This search determines the pressure that brings the density of KI (rock salt) to 3.7 g/cm³, within 0.1 g/cm³. Calculations use r2SCAN and are performed in VASP. Runs are available only at the following settings: 0, 2, 4, 6 and 8 GPa.

Run 1, at 0 GPa: 3.1 g/cm³.

The current result is too low. It is known that pressure raises the density. Accordingly, 4 GPa is chosen next. Result: 3.8 g/cm³.

The result agrees with the target of 3.7 g/cm³ within the tolerance. The search is complete after two runs.

Interpolating between the calculated points, 3.7 g/cm³ corresponds to a setting of about 3.43 GPa.